**Ta (diamond): choosing the volume per atom to reach a given pressure**

Calculations with the unnamed code at the revPBE level were used to find the volume per atom for which the pressure of Ta (diamond) lies within 0.5 GPa of -6.4 GPa. I could run the calculations only at the following settings: 27.845, 29.006, 30.166, 31.326 and 32.486 Å³.

At 31.326 Å³, the first calculation yielded -4.5 GPa. It is known that a smaller volume means a higher pressure. Because the current value was too high, this pointed to 32.486 Å³ as the next setting, and the run there gave -6.2 GPa. Since this value lies within the tolerance, no further runs were needed, and the search took two runs in total.